Search for the strain along [0001] under uniaxial stress at which ZrNbC2 (R-3m) reaches a target uniaxial stress

For ZrNbC2 (R-3m), the strain along [0001] under uniaxial stress is varied until the uniaxial stress comes within 0.6 GPa of -3.2 GPa, with each setting calculated in UPET at the PET-MAD-S 1.6 level. The available settings are limited to -1.5, -0.75, +0.75 and +1.5 %, and no runs are possible at other values.

Starting at +1.5 %, the first result is 5.4 GPa. The next setting is +0.75 %, since the value so far is too high and more stretching needs more tensile stress. The run with +0.75 % returns 2.7 GPa. The last two runs are joined by a straight line, which meets the target at roughly -0.89 %. A run at -0.75 %, the nearest available setting, yields -2.8 GPa. This result is accepted as within the tolerance, and the search is concluded.

The table below lists each run described above, in the order of execution.

```
strain (%)  uniaxial stress (GPa)
1.5                           5.4
0.75                          2.7
-0.75                        -2.8
```